Screening crystals that contain aluminium for a given band gap

Target: a band gap of 2.85 eV, within 0.10 eV. Candidates: 14 crystals that contain aluminium. Method: WC in FLEUR MaX-R8.1, one candidate per run. Before these calculations, all structures had been relaxed with PBEsol.

The mean atomic mass of every candidate is already known and is listed below.

| candidate | structure | mean atomic mass (u) |
|---|---|---|
| AlCuO2 | P6_3/mmc | 30.63 |
| Al5InN6 | C2/m | 27.81 |
| AlGa3O6 | R3 | 33.21 |
| AlIn3N4 | Pm-3m | 53.43 |
| La2ScAlO6 | P4/mmm | 44.58 |
| AlCd2Pd | Pm | 89.56 |
| TiAl2WSn2 | Cc | 87.18 |
| InAlSb2 | P-4m2 | 96.33 |
| Al4Pt | I4/m | 60.60 |
| Al2CuRh | P3m1 | 55.10 |
| AlCu | R-3m | 45.26 |
| Al2GaInO6 | P-3m1 | 33.45 |
| AlBO3 | R-3c | 17.16 |
| Al4SbAs3 | P-43m | 56.81 |

Earlier results for crystals that contain aluminium show that those with a higher mean atomic mass mostly have a smaller band gap. This guides the choice of candidates.

The calculation for Al4Pt comes first and yields 0.00 eV. The value is too low. The candidate AlBO3 has a lower mean atomic mass, 17.16 u, and its result is 5.81 eV. Fitting a straight line to the last two points places the target near a mean atomic mass of 39.29 u. La2ScAlO6, with 44.58 u, is nearest among those left and yields 2.87 eV. The crystal meets the criterion, so no further candidate is needed. Total: three runs.